The search covers 8 crystals that contain magnesium and looks for a bulk modulus of 61.1 GPa, allowing 4.0 GPa. Candidates are calculated singly with SevenNet-0, using SevenNet. For each candidate, the formation energy is known from previous calculations. The values are as follows.

| candidate | structure | formation energy (eV/atom) |
|---|---|---|
| Mg5Cu2O7 | C2/m | −2.0682 |
| Mg2Ti3GaO8 | R-3m | −2.6883 |
| MgHfO3 | Cmce | −3.1674 |
| CaYbMg4Bi4 | C2/m | −0.5311 |
| MgNiCu | P3m1 | 0.0688 |
| MgPbSeS | R3m | −0.9012 |
| Mg3HgO4 | P2/m | −1.9894 |
| MgZnCdO3 | P3m1 | −1.6718 |

For crystals that contain magnesium, a higher formation energy has mostly been found together with a lower bulk modulus in earlier results. The search uses this to decide which candidate to calculate next.

1. The search starts with Mg2Ti3GaO8, and the calculation gives 153.7 GPa.
2. This is too high, so the next candidate should have a higher formation energy. The choice is MgPbSeS, whose formation energy is −0.9012 eV/atom, and it gives 59.0 GPa.

The calculation for MgPbSeS gives 59.0 GPa, which meets the target. In total, two runs were needed.